### Finding the biaxial strain in the (100) plane that gives BaCoSO (Cmcm) a set volume per atom

The task: find the biaxial strain in the (100) plane that gives BaCoSO (Cmcm) a volume per atom of 18.85 Å³, within 0.05 Å³. We calculate with PBE in Quantum ESPRESSO 7.5. Only a fixed set of settings is available: -2, -1, 0, +1 and +2 %.

The first run, at 0 %, gives 19.34 Å³. Physics points the way here: stretching a crystal usually gives it more volume. With the value too high, we pick -2 %. The result is 18.83 Å³.

We are within the tolerance now, and the search stops after two runs. Between the runs, exactly 18.85 Å³ lies at about -1.92 %.